Target: a volume per atom of 22.09 Å³ for Cu2ZnSnSe4 (I-42m), within 0.03 Å³. Setting varied: biaxial strain in the (001) plane. Each run is calculated with LDA in VASP. Runs are available only at the following settings: -1.6, -0.8, 0, +0.8 and +1.6 %.

Starting at -1.6 %, the run returns 21.81 Å³.

The current value is too low. Since stretching a crystal usually gives it more volume, the next run uses 0 %, which gives 22.07 Å³. That lies within the tolerance, which ends the search.